Target: a band gap of 4.65 eV, within 0.20 eV. Candidates: 13 crystals of space group Cm. Each is calculated with GLLB-SC in GPAW 26.7.0, one at a time. Relaxation of the structures was done earlier with PBE, not with the method used here.

The mean atomic mass of each candidate is already known. It is listed below.

| candidate | mean atomic mass (u) |
|---|---|
| Ca2Mg4Bi3Sb | 92.61 |
| Al3Ga2InN6 | 34.94 |
| Ga4B3P7 | 37.72 |
| Ge6Sn3Te3Se2S4 | 81.16 |
| GaAlN2 | 31.18 |
| Ga3InP4 | 55.99 |
| Ge5Te3SeS | 85.70 |
| YAl4GaN6 | 29.22 |
| Al2Ga3InN6 | 38.50 |
| NaLi3Ta2Nb2O12 | 39.18 |
| HfGePb2N4 | 90.19 |
| Al2GaN3 | 27.62 |
| Sb4Te5Se | 120.40 |

Earlier data on crystals of space group Cm show a trend. A higher mean atomic mass mostly comes with a smaller band gap.

First candidate: Al3Ga2InN6. Result: 3.38 eV. To bring the value up, a crystal with a lower mean atomic mass is chosen. This is Al2GaN3 (27.62 u), which gives 4.95 eV. From a straight line through the last two points, the target lies near a mean atomic mass of 29.02 u. We take YAl4GaN6, at 29.22 u, and get 4.72 eV. This crystal is the one that was looked for.